We want to find, among 11 crystals that contain barium, one with an effective hole mass of 0.460 mₑ, give or take 0.090 mₑ. I calculate the effective hole mass with r2SCAN in VASP for one candidate after the other. For reference, these are the minimum direct gaps of the candidates, known from earlier calculations:

| candidate | minimum direct gap (eV) |
|---|---|
| Ba2SrTeO6 (R-3) | 4.38 |
| Cs2BaSnBr2Cl4 (I4/mmm) | 3.61 |
| BaAu2O2 (I4_1/amd) | 1.98 |
| BaTe2 (I4/mcm) | 1.51 |
| BaSi6N8 (Imm2) | 4.18 |
| Ba3SrTi2O8 (Amm2) | 2.37 |
| BaGe2O5 (P-1) | 2.96 |
| BaSrZrTiO6 (F-43m) | 2.86 |
| Ba2Bi2O5 (P2_1/c) | 2.39 |
| Ba4BiPO (I4mm) | 0.90 |
| BaHf2PbO6 (Amm2) | 4.43 |

Among crystals that contain barium, a larger minimum direct gap has mostly gone with a larger effective hole mass in earlier results. That helped decide which candidate to try.

First came BaGe2O5. Its effective hole mass came out at 2.572 mₑ. Since the result is above the target, I moved to a smaller minimum direct gap and took BaTe2 (1.51 eV), which gave 0.410 mₑ. Since that is close enough to 0.460 mₑ, this crystal is the one the search was meant to find, and the search ends after two runs.